**Finding the right share of Zn replaced by Mg for a target lattice parameter b in Zn2CdO3 (Cm)**

Using RPBE in SIESTA, I looked for the share of Zn replaced by Mg at which the lattice parameter b of Zn2CdO3 (Cm) equals 3.446 Å to within 0.001 Å. The settings available to me were limited to 0, 25, 50, 75 and 100 %.

I started at 75 % and got 3.457 Å. The result is too high, and I do not yet know which way to turn. At 100 %, I get 3.459 Å. That step went the wrong way, so I tried 50 %, on the other side. It gives 3.451 Å. The linear estimate from the last two runs is about 19 %. The nearest setting I can use is 25 %, which gives 3.446 Å. Since this is within the tolerance, there was no need for another run.